**Finding a crystal with a set effective hole mass among crystals of three elements**

We are looking among 13 crystals of three elements for one with an effective hole mass of 1.356 mₑ, to within 0.050 mₑ. Each candidate is calculated separately with PBE+D3 in GPAW. Keep in mind that the geometries were taken from a PBE+D3(BJ) relaxation done beforehand.

Before starting, it helps to have the minimum direct gap of each candidate at hand. These values come from earlier calculations:

```
candidate	minimum direct gap (eV)
CdHgCl4 (C2/m)	2.65
In2SbBr (Cm)	0.40
MgSn5O6 (P4mm)	1.54
In4Se3S (Cm)	0.43
BiSbI6 (R3)	2.16
CdHgI4 (P-4m2)	1.51
Ga4TeSe3 (P3m1)	0.45
BiSBr (Pnma)	1.97
Ga2SbBr (Cm)	0.63
In2SeS (R3m)	0.55
CdSnS2 (R3m)	0.67
Al2SbBr (Cm)	0.53
Ag3AuI4 (P3m1)	1.01
```

To pick candidates we lean on earlier results for crystals of three elements: those with a larger minimum direct gap mostly have a larger effective hole mass.

For CdHgI4, the first candidate, the effective hole mass is 0.561 mₑ.

The result is below the target. We move to a larger minimum direct gap and pick BiSbI6 (2.16 eV), which gives 1.337 mₑ.

This is within the tolerance, so the search ends with this crystal after two runs.